### Finding a target shear modulus among crystals of space group Pmm2

The task is to find, among 13 crystals of space group Pmm2, a crystal with a shear modulus of 31 GPa, give or take 4 GPa. Calculations with SevenNet-0, carried out in SevenNet, are made for one candidate after another.

From earlier calculations, we know the volume per atom of each candidate. The values are collected in the table below.

```
candidate,volume per atom (Å³)
YZrHf2,24.6
KScZr2O6,14.7
BaZr2SnO6,15.4
HfMoN2,10.9
NaLaZr2O6,14.6
TiMoN2,10.0
NiCu5AgPt,12.9
Fe2CoPt3Rh2,13.8
GaB3As4,15.8
CsTiSeO,27.6
Cu2AgAu,15.3
ZrMoN2,11.2
AlGaBiSb,31.8
```

Since earlier results for crystals of space group Pmm2 show that a larger volume per atom mostly goes with a lower shear modulus, the volume per atom of each candidate serves as a guide in choosing which one to try.

The search begins with TiMoN2, which yields 120 GPa.

That result is too high, so a crystal with a larger volume per atom comes next: YZrHf2, whose volume per atom is 24.6 Å³. It gives 10 GPa.

Being below the target, the result points toward a smaller volume per atom, so we calculate GaB3As4 (15.8 Å³) and find 44 GPa.

At this point the search comes to an end without finding the crystal it was after. Both the guiding rule and the earlier results indicate a volume per atom between 15.8 Å³ and 24.6 Å³, but among the candidates not yet tried there is none whose volume per atom lies between these bounds. The closest of the computed values was that of GaB3As4, namely 44 GPa.